We look for a crystal with an entropy at 298 K of 27.3 J/(K·mol of atoms), give or take 2.0 J/(K·mol of atoms), among 9 crystals of the CsCl type. Each candidate is calculated in turn with PET-OMAD-S in UPET 0.3.1.

Earlier calculations provide the volume per atom of every candidate, as summarized in the following table.

| candidate | volume per atom (Å³) |
|---|---|
| OsSi | 12.6 |
| ScZn | 18.0 |
| BeNi | 8.6 |
| VCr | 11.9 |
| VMo | 14.0 |
| RbI | 41.2 |
| VW | 14.2 |
| CsBr | 38.1 |
| FeSi | 10.2 |

In crystals of the CsCl type, as earlier results show, the entropy at 298 K is mostly higher when the volume per atom is larger. This served as our guide in the search.

We start with ScZn, which gives 35.5 J/(K·mol of atoms). To bring the value down, we take VCr, which has a smaller volume per atom (11.9 Å³). This gives 25.1 J/(K·mol of atoms). A linear estimate from the last two results gives a volume per atom of about 13.2 Å³. The closest remaining candidate is OsSi, at 12.6 Å³. It gives 26.8 J/(K·mol of atoms). This is within the tolerance of the target value, so this crystal is the one we wanted and no further candidates need to be checked.